Basal-plane Drude plasma energy screening across crystals that contain sulfur

Among 9 crystals that contain sulfur, I searched for a basal-plane Drude plasma energy of 1.6 eV within 0.1 eV, running r2SCAN in the unnamed plane-wave code for one candidate at a time.

Known volumes per atom from earlier calculations, per candidate:

```json
[
  {"candidate": "NbS (NiAs type)", "volume per atom (Å³)": 15.6},
  {"candidate": "VWCS (R3m)", "volume per atom (Å³)": 12.3},
  {"candidate": "NbVCS (R3m)", "volume per atom (Å³)": 12.8},
  {"candidate": "CsS2 (I4/mmm)", "volume per atom (Å³)": 35.5},
  {"candidate": "TiS (NiAs type)", "volume per atom (Å³)": 14.8},
  {"candidate": "Zr2S (P6_3/mmc)", "volume per atom (Å³)": 20.4},
  {"candidate": "ZrS (NiAs type)", "volume per atom (Å³)": 17.7},
  {"candidate": "TiAgS2 (P-3m1)", "volume per atom (Å³)": 17.5},
  {"candidate": "Sc2SeS (R-3m)", "volume per atom (Å³)": 19.0}
]
```

In crystals that contain sulfur, the volume per atom and basal-plane Drude plasma energy have mostly moved in opposite directions in earlier results: a larger volume per atom, a lower basal-plane Drude plasma energy. That is used to pick the next candidate.

Zr2S first: 2.6 eV. Since the value is too high, a larger volume per atom is needed. CsS2, with 35.5 Å³, gives 1.6 eV. That is close enough to 1.6 eV to be within the tolerance, so this crystal is the one sought.